### Progress report: biaxial strain in the (0001) plane and the maximum zone-centre phonon frequency without LO shift of MgCdTeS (P3m1)

This part concerns MgCdTeS (P3m1). Using PW91 calculations in SIESTA, I search for the biaxial strain in the (0001) plane at which its maximum zone-centre phonon frequency without LO shift is 339.7 cm⁻¹, give or take 0.1 cm⁻¹. For this question I am limited to the settings -3.6, -2.4, -1.2 and 0 %, and I cannot place runs between them.

My first calculation was at −3.6 %. The result is 342.7 cm⁻¹. Since the first value, taken at one end of the available settings, was too high, the remaining candidates all lie on a single side. Next comes −2.4 %, and it gives 339.6 cm⁻¹. That is close enough to the target of 339.7 cm⁻¹, and the search ends here.